Locating the biaxial strain in the (111) plane that yields a desired density for Al4AsP3 (P-43m)

At which biaxial strain in the (111) plane does the density of Al4AsP3 (P-43m) reach 2.72 g/cm³, within 0.01 g/cm³? We answer this with MACE-MPA-0 calculations in MACE. No setting other than -0.75, 0, +0.75 and +1.5 % can be sampled.

The search begins at 0 %, with a result of 2.69 g/cm³. The value obtained so far is too low. It is known that stretching a crystal usually lowers its density, so the search moves to −0.75 % and obtains 2.72 g/cm³. No further adjustment is required, as this result meets the tolerance.